## Finding the strain along [100] under uniaxial stress that gives BiSbTe2Se (Cm) a target minimum direct gap

I look for the strain along [100] under uniaxial stress that gives BiSbTe2Se (Cm) a minimum direct gap of 0.391 eV, within 0.007 eV. Method: r2SCAN+D3(BJ), run in GPAW. Only -2.4, -1.6, -0.8 and 0 % can be computed, so I stay with those.

At 0 % the result is 0.440 eV. I started at one end of the available settings and the value was too high. Every remaining setting lies on one side. With -0.8 % the value is 0.392 eV. This result is within the tolerance, so no further runs are needed.